The task is to find the biaxial strain in the (0001) plane that brings the maximum atomic spin moment of VSn2S6 (P-3m1) to 1.059 μB, within 0.008 μB, with PBE+D3(BJ) calculations in the unnamed code. Calculations are available only at -2, -1, 0, +1 and +2 %.

A first calculation at 0 % gives 1.082 μB. Since the value is too high and one run leaves the direction open, the next run is at +1 %, giving 1.135 μB.

Since the last step went the wrong way, the search turns to -2 %, which gives 1.014 μB. Drawn through the last two runs, a straight line meets the target at about -0.9 %. The next run is at -1 %, the nearest setting, and gives 1.040 μB. The search ends without a match. The settings -1 % and 0 % are neighbours whose results bracket the target of 1.059 μB, though both miss the tolerance. The closest result is that of -1 %, at 1.040 μB, and a linear estimate puts the target at about -0.5 %.